# Which of the crystals that contain indium reaches the wanted minimum direct gap?

We search 13 crystals that contain indium for one with a minimum direct gap of 1.74 eV, within 0.10 eV, and calculate each candidate in turn with MS2 in GPAW 26.7.0. The crystal structures used here are relaxed beforehand with PBEsol. The following table gives the mean atomic mass, known in advance, for each candidate.

| candidate | structure | mean atomic mass (u) |
|---|---|---|
| AlInP2 | R3m | 50.94 |
| AlIn3N4 | P-43m | 53.43 |
| ScInN2 | R3m | 46.95 |
| Ga2In2As3P | Pm | 78.10 |
| InBr | Cmcm | 97.36 |
| NaInH4 | R-3m | 23.64 |
| NaInF4 | R-3m | 35.63 |
| CuInS2 | R-3m | 60.62 |
| In3IBr2 | P-6m2 | 105.19 |
| ScInN2 | R-3m | 46.95 |
| In3SbP2 | I-4m2 | 88.03 |
| Al2Ga3InP6 | P-4m2 | 46.98 |
| GaInSbP | R3m | 84.32 |

We choose candidates using a trend from earlier results for crystals that contain indium: where the mean atomic mass is higher, the minimum direct gap is mostly smaller. We start with GaInSbP, which gives 0.37 eV. The result is too low. Next comes AlIn3N4, whose mean atomic mass is lower at 53.43 u, and it yields 0.56 eV. Since the value is too low, we try NaInF4, which has a lower mean atomic mass (35.63 u). It gives 4.84 eV. From the last two points, a straight line gave about 48.52 u for the mean atomic mass at the target. Al2Ga3InP6, with 46.98 u, was nearest among those left and gave 1.76 eV. So this crystal is the one we look for, found after four runs.